Which of 13 crystals of space group P3m1 has a Young's modulus of 150.9 GPa, to within 4.0 GPa? Calculations with LDA in SIESTA 5.4.2, one candidate at a time, answer this. From previous calculations, the volume per atom of each candidate is as follows.

```
candidate,volume per atom (Å³)
CdHgSeS,26.158
LiAlS2,18.951
Ga2InAs2P,23.363
InAlSb2,31.256
ZnGeSe,19.080
ZnCdHgTe3,30.720
Mg2HgAsP,20.163
Zn2PBr,22.276
Ga2CS,15.617
NaLi5Bi2,21.383
LiInS2,21.763
MgSiN2,10.687
LiGaS2,19.178
```

Among crystals of space group P3m1, a larger volume per atom has mostly gone with a lower Young's modulus in earlier results. We use this to choose the next candidate.

The search begins with Zn2PBr, giving 42.4 GPa.

Since the value is too low, a crystal with a smaller volume per atom comes next. That is MgSiN2, at 10.687 Å³, and it yields 215.1 GPa.

From a straight line through the last two results, the volume per atom we want is about 14.995 Å³. The nearest remaining candidate is Ga2CS (15.617 Å³), giving 149.4 GPa.

The result meets the target of 150.9 GPa, so this is the crystal we wanted.